## Determination of the pressure that sets the lattice parameter a of Ba4NbInO8 (C2/m)

The aim is to find the pressure at which Ba4NbInO8 (C2/m) has a lattice parameter a of 14.062 Å, within 0.020 Å. The lattice parameter a is calculated with MACE-MPA-0 in MACE. The available settings are restricted to 0, 3, 6 and 12 GPa.

At 0 GPa, the first calculation yields 14.173 Å. With the result too high, the search turns to the side indicated by physics: pressure usually shortens the lattice parameters. Accordingly, 3 GPa is run next and returns 14.055 Å. The result matches 14.062 Å within the tolerance. The search ends here.